This search looked for the pressure that gave PtIr (C2/m) a mean nearest-neighbour distance of 2.6949 Å, within 0.0009 Å. The mean nearest-neighbour distance was calculated with PBE, using CP2K. For this question, the available settings were 0, 2, 4, 6 and 8 GPa, and each run used one of these values.

A first run was made at 6 GPa. It gave 2.6902 Å.

At this point the value was too low. From physics, pressure usually brings the atoms closer together. Following this, 4 GPa was run next and gave 2.6946 Å. As this was close enough to 2.6949 Å, the search was finished.